This search looks among 9 crystals that contain nitrogen for one whose band gap is 3.43 eV within 0.10 eV, calculating candidates one by one with PW91 in Quantum ESPRESSO. Before these calculations, the structures had been relaxed with PBEsol.

Each candidate's mean atomic mass, already known, appears in the table below.

```
candidate	structure	mean atomic mass (u)
HfSi5N8	I-4	31
Si3N4	P6_3/m	20
MoN	P6_3/mmc	55
AlGa2N3	P3m1	35
InN	wurtzite	64
ScInN2	R3m	47
Ti2Nb3CN4	Immm	44
VMo7N8	P3m1	52
AlGaIn2N4	Pm	48
```

Since earlier results for crystals that contain nitrogen show a higher mean atomic mass mostly accompanying a smaller band gap, the search among them relied on this tendency.

For the first candidate, MoN, the calculation gives 0.00 eV. Since the result lies below the target, we turn to a crystal with a lower mean atomic mass, namely HfSi5N8 (31 u), which yields 3.48 eV. That places it within the tolerance, and the search concludes after two runs.